Finding the biaxial strain in the (110) plane at which RbTiCuN2 (P-4m2) has a given volume per atom

We want the volume per atom of RbTiCuN2 (P-4m2) to be 16.813 Å³, within 0.040 Å³. The question is which biaxial strain in the (110) plane gives this. Calculations with PBEsol in VASP answer it. Calculations are available only at -1.6, -0.8, 0, +0.8 and +1.6 %.

The first setting is 0 %. The value there is 16.374 Å³. We have a value that is too low. It is known that stretching a crystal usually gives it more volume. This points to +0.8 % as the next setting. That run gives 16.600 Å³. By a linear estimate, the target is reached at about +1.55 %. We take +1.6 %, the nearest setting. The run gives 16.830 Å³. That is within the tolerance, and no further run is needed.